### Search over biaxial strain in the (0001) plane for the mean nearest-neighbour distance of Mo4Se7S (P3m1)

Mo4Se7S (P3m1): the biaxial strain in the (0001) plane that gives a mean nearest-neighbour distance of 2.511 Å within 0.001 Å is sought. Each run uses SevenNet-l3i5+D3(BJ) in SevenNet 0.13.0. We can compute at -1.6, -0.8, 0, +0.8 and +1.6 %, and at no setting in between.

The starting run, at -1.6 %, yields 2.502 Å.

As stretching a crystal usually moves its atoms apart, a value that is too low calls for a step toward 0 %. That run gives 2.511 Å.

Close enough to the target of 2.511 Å. Search finished.